## Films that contain indium: screening for a given surface energy

This page records a search among 12 films that contain indium for a surface energy of 0.523 J/m² (tolerance 0.060 J/m²). Calculations were done one by one with PET-OMat-S in UPET.

The mean nearest-neighbour distance of each candidate is already known from earlier calculations, and I list it in the table below.

```
candidate	crystal structure	film	mean nearest-neighbour distance (Å)
ScInN2(11-20)	R-3m	9.8 Å	2.17
KInTe2(101)	I4/mcm	11.4 Å	2.98
AlGaInN3(010)	Cm	4.9 Å	1.90
InBP2(11-20)	R3m	5.5 Å	2.08
In2Si2O7(110)	C2/m	10.4 Å	1.74
Al5InN6(010)	C2/m	13.3 Å	1.99
Sc4InN5(110)	I4/mmm	4.5 Å	2.16
GaIn2Sb2As(010)	Imm2	6.7 Å	2.70
GaIn2As3(100)	I-4m2	4.2 Å	2.54
GaInBiAs(11-20)	R3m	11.0 Å	2.60
InAgO2(11-20)	R-3m	9.9 Å	2.10
Al2In2BP5(010)	Cm	5.8 Å	2.23
```

In earlier results for films that contain indium, the surface energy is mostly lower when the mean nearest-neighbour distance is larger. This trend guides the choice. I began with InAgO2(11-20) and got 0.802 J/m². Since the result is above the target, I picked Al2In2BP5(010), with a larger mean nearest-neighbour distance of 2.23 Å. Its result is 0.685 J/m². Drawing a straight line through the last two results points to a mean nearest-neighbour distance near 2.41 Å. I ran GaIn2As3(100), with 2.54 Å, and got 0.383 J/m². After three runs, the search ends without a match. Going by the results so far and the rule I used to pick candidates, the crystal I am after should have a mean nearest-neighbour distance between 2.23 Å and 2.54 Å, but none of the untried candidates falls in that range. The closest I got was GaIn2As3(100), at 0.383 J/m².